This section determines the biaxial strain in the (001) plane for which the band gap of Y2Se3 (Pnma) is 1.189 eV within 0.004 eV. All runs use HSE06@PBE in GPAW 26.7.0. The calculations used crystal structures relaxed with rev-vdW-DF2. Runs are available at -1, 0, +1 and +2 % and at no intermediate or further settings.

The first calculation is done at 0 % and gives 1.160 eV. The value is below the target, and the direction of change is not yet known, so a second run is done at +2 %, giving 1.222 eV. A linear estimate from the last two results gives about +0.9 %. The closest setting that can be used is +1 %, and it gives 1.187 eV. This is sufficiently close to the target of 1.189 eV, so the search ends after three runs.

The table below records each of the runs described above in the sequence in which they were carried out.

| strain (%) | band gap (eV) |
|---|---|
| 0 | 1.160 |
| 2 | 1.222 |
| 1 | 1.187 |